Screening of crystals that contain arsenic for a given minimum direct gap

Among 16 crystals that contain arsenic, one with a minimum direct gap of 1.699 eV (tolerance 0.050 eV) is sought. Candidates are calculated one by one using LDA in Elk. Prior to these calculations, all structures had been relaxed with PBEsol.

The known mean atomic mass of each candidate is listed below.

| candidate | structure | mean atomic mass (u) |
|---|---|---|
| Ca3AsCl3 | Pm-3m | 43 |
| Ba4As2O | I4/mmm | 102 |
| Mg2AsI | R3m | 63 |
| Li3As | P6_3/mmc | 24 |
| Sr4As2O | I4/mmm | 74 |
| In2BAsP2 | Imm2 | 63 |
| CsSnAs | P6_3mc | 109 |
| AlGa2As3 | I-4m2 | 65 |
| AlGa2As2P | Imm2 | 58 |
| Ga3As2P | P3m1 | 65 |
| GaAs | zinc blende | 72 |
| CsMg4As2P | P4/mmm | 51 |
| AlGaAsP | Pmm2 | 51 |
| Al3Sb2As | I-4m2 | 67 |
| Al3As2P | P3m1 | 44 |
| CaMgAsBr | Pmm2 | 55 |

For crystals that contain arsenic, earlier results link a higher mean atomic mass to a mostly smaller minimum direct gap. The next candidate is chosen on that basis. Run 1: Al3Sb2As, 0.837 eV. The value falls short of the target. Next is Li3As, which has a lower mean atomic mass (24 u). Result: 1.729 eV. This crystal meets the target, and no further candidates need to be checked.